**Search among single layers for a set electron affinity**

Task: find which of 10 single layers has an electron affinity of 4.44 eV, within 0.05 eV. The electron affinity is calculated for one candidate at a time, with r2SCAN+D3(BJ) in GPAW.

The table lists the band gap for each candidate, from earlier calculations.

```
candidate     band gap (eV)
Bi2Se3                  1.2
ZrSn3Se8                0.6
BaSnF4                  4.6
GaInS3                  2.7
Hf2TeSe2S               0.4
Bi2Te3                  1.3
InBr3                   3.6
Bi2Sb4Te3Se6            1.0
GeSnS4                  1.7
Bi2S3                   1.4
```

The choice follows a trend seen in earlier results. For single layers, those with a larger band gap mostly have a smaller electron affinity.

First candidate: Hf2TeSe2S. Its electron affinity is 4.82 eV. Too high, so we look for a larger band gap. Bi2Sb4Te3Se6 has 1.0 eV. It gives 4.62 eV. A linear estimate puts the target at about 1.5 eV in band gap. The nearest candidate left is Bi2S3, with 1.4 eV. Result: 5.20 eV. Bi2S3 breaks the rule of thumb. Its result is further from the target, so the band gap alone is not enough. The search continues. Since the result lies above the target, we turn to a crystal with a larger band gap, namely GaInS3 at 2.7 eV. It gives 4.46 eV. The target was 4.44 eV. This crystal meets it, so the search stops.